Finding the biaxial strain in the (001) plane that gives Hf3PbO8 (Immm) a chosen mean nearest-neighbour distance

The question is which biaxial strain in the (001) plane brings the mean nearest-neighbour distance of Hf3PbO8 (Immm) to 2.052 Å, within 0.002 Å. Runs with r2SCAN in the unnamed code are used to find it. The calculations are available only at the following settings: -3, -2, -1 and 0 %.

At 0 %, the result is 2.092 Å. It is known that stretching a crystal usually moves its atoms apart. With the current value too high, this fixes the side on which the next setting lies. The run at −1 % gave 2.083 Å. The target has not yet been reached in this direction. Continuing to −2 % gives 2.068 Å. The last two runs suggest, by a linear estimate, a setting of about −3.1 %. The closest available one is −3 %. It gives 2.053 Å. This value is within the tolerance. The search ends after four runs.

The table that follows records each run in the sequence in which it was performed.

```
strain (%)  mean nearest-neighbour distance (Å)
0                                         2.092
−1                                        2.083
−2                                        2.068
−3                                        2.053
```